## Screening films that contain sodium by electron affinity

This part looks for a crystal among 13 films that contain sodium whose electron affinity is 3.255 eV, with a tolerance of 0.090 eV. Candidates are calculated one after the other with r2SCAN, using VASP 6.6.1. Before these calculations, the crystal structures were relaxed with PBEsol, which is another method. The table below lists the band gap of each candidate, taken from earlier calculations.

\begin{tabular}{lrrr}
\hline
candidate & crystal structure & film & band gap (eV) \\
\hline
NaLi9O5(311) & – & 14 Å, Na at the surface & 1.8 \\
NaF(110) & rock salt & 16.4 Å & 5.8 \\
NaTaO3(001) & Pnma & 10.9 Å & 3.4 \\
NaC(110) & I4\_1/acd & 11.8 Å & 3.5 \\
NaAlSi(100) & P4/nmm & 12.3 Å & 0.2 \\
NaHO(010) & P2\_1/m & 5.1 Å & 3.1 \\
Na3PTeS3(001) & – & 14 Å, Te at the surface & 2.0 \\
NaCoO2(11-20) & R-3m & 8.7 Å & 0.5 \\
Na3Sb(0001) & P6\_3/mmc & 14.2 Å & 1.0 \\
Na3PS4(001) & – & 14 Å, S at the surface & 2.9 \\
NaLiCl2(110) & P4/mmm & 5.4 Å & 6.3 \\
NaYSO(11-20) & P3m1 & 8.5 Å & 3.3 \\
NaCuSe(100) & P4/nmm & 10.1 Å & 0.5 \\
\hline
\end{tabular}

For films that contain sodium, previous calculations suggest that a larger band gap usually goes together with a smaller value of the electron affinity. The search made use of this trend.

The search starts with NaLi9O5(311), which gives 1.095 eV. The value is too low. The next choice is therefore NaAlSi(100), which has a smaller band gap of 0.2 eV, and its result is 3.273 eV. This is within the tolerance of the target, so this crystal is the one that was looked for.